The mean nearest-neighbour distance of Si7Sn3 (R3m) is to be brought to 2.449 Å, within 0.001 Å, by a suitable choice of biaxial strain in the (0001) plane. The calculations use PBEsol in VASP. Calculations can be run only at the settings -0.75, 0, +0.75 and +1.5 %, so the answer has to be taken from among these values.

Starting at 0 %, the calculation gives 2.456 Å. Here the value is too high, and stretching a crystal usually moves its atoms apart. This points to -0.75 % as the next setting, which yields 2.449 Å. The target, 2.449 Å, is reached within the tolerance, so the search ends.